We have 9 crystals that contain antimony to choose from. We want one with a mean nearest-neighbour distance of 2.844 Å, give or take 0.030 Å. Each candidate is calculated in turn with rVV10 in the unnamed plane-wave code. Here is the mean atomic mass of each candidate. These values are already known.

```
candidate	structure	mean atomic mass (u)
ScGeSbS4	R3m	52.5
GeSb2S4	R-3m	63.5
GaB2Sb2P	Amm2	61.0
VGe2SbSe5	P3m1	79.2
ScGeSnSbSeS4	P3m1	62.8
B2SbN	Amm2	39.3
GeBiSbTe4	R-3m	130.5
GeSb2Te2S2	R3m	90.8
AlB5Sb6	P-62m	67.6
```

Earlier results give us a rule of thumb for crystals that contain antimony. When the mean atomic mass is higher, the mean nearest-neighbour distance is mostly larger too. This guides which candidate we try.

1. We begin with GaB2Sb2P and get 2.101 Å.
2. This is too low, so we go to a crystal with a higher mean atomic mass. That is GeSb2Te2S2, with 90.8 u. Its result is 2.849 Å.

So the search ends here, after two runs. This is the crystal we wanted.